Using GPAW with PBEsol, we search for the biaxial strain in the (001) plane that brings the density of Si5Sn (Imm2) to 3.286 g/cm³ within 0.006 g/cm³. The accessible settings are restricted to -3, -2, -1 and 0 %.

We start at -2 % and obtain 3.324 g/cm³. The value obtained so far is too high. It is known that stretching a crystal usually lowers its density, so the search moves to -1 % and obtains 3.284 g/cm³. The search is complete after two runs, since this value matches the target within the tolerance. An interpolation between runs gives about -1.05 % for exactly 3.286 g/cm³.